The question addressed is which of 13 crystals of space group I-4m2 that contain selenium has an effective hole mass of 0.143 mₑ, within 0.010 mₑ. The effective hole mass is calculated one candidate at a time with PBEsol in VASP 6.6.1.

The minimum direct gap of each candidate, as known from earlier calculations, is listed in the following table.

```
candidate   minimum direct gap (eV)
Zn3Te2Se                        1.0
BeCd2Te2Se                      0.9
Cd5TeSe4                        0.4
Zn5Se2S3                        1.6
ZnCd2Se3                        0.6
Be5SeS4                         2.8
Zn2BeSeS2                       2.3
MgZn2Se3                        1.6
Cd3SeS2                         0.8
ZnCd2Te2Se                      0.6
Mg5TeSe4                        2.0
Zn2CdTe2Se                      0.8
Cd5Te4Se                        0.5
```

The selection is guided by a trend seen in earlier results for crystals of space group I-4m2 that contain selenium: where the minimum direct gap is larger, the effective hole mass is mostly larger as well.

1. A first calculation was made for Zn3Te2Se, giving 0.184 mₑ.
2. Since the result was too high, Zn2CdTe2Se was chosen next for its smaller minimum direct gap of 0.8 eV. A value of 0.160 mₑ was obtained.
3. That is too high, so the next candidate should have a smaller minimum direct gap: ZnCd2Se3, with a minimum direct gap of 0.6 eV. It gives 0.157 mₑ.
4. The last result lies above the target, which points to a crystal with a smaller minimum direct gap. Cd5Te4Se, at 0.5 eV, produces 0.138 mₑ.

Since this crystal meets the target, it is taken as the result of the search, which required four runs.